Ti3Au (Cu3Au type): the thickness of a film with (111) faces needed for a wanted mean nearest-neighbour distance

The aim is to find the thickness of a film with (111) faces at which Ti3Au (Cu3Au type) has a mean nearest-neighbour distance of 2.8051 Å, to within 0.0006 Å. I use PBEsol in Quantum ESPRESSO. I can run calculations only at the following settings: 7, 9.3, 11.6 and 13.9 Å.

The first run, at 13.9 Å, gives 2.8177 Å.

My first run used the setting at one end of the range, and its result came out too high. That leaves only settings on one side, so I ran 9.3 Å next, which gives 2.8053 Å. This meets the target within the tolerance, which ends the search after two runs.